We searched for the pressure that brought the change in volume per atom of SrCN2 (R-3m) to −10.3 %, to within 0.4 %, using rev-vdW-DF2 calculations in CP2K. Only a fixed set of settings was available for the simulations: 2, 4, 6 and 8 GPa.

The initial run was made at 6 GPa and gave −8.2 %. Too high, and with only one point the direction was unknown. A second run at 4 GPa gave −5.9 %. A straight line through the last two runs reached the target at about 7.8 GPa. The nearest available setting was 8 GPa, which gave −10.3 %. The value was within the tolerance of the target, which ended the search after three runs.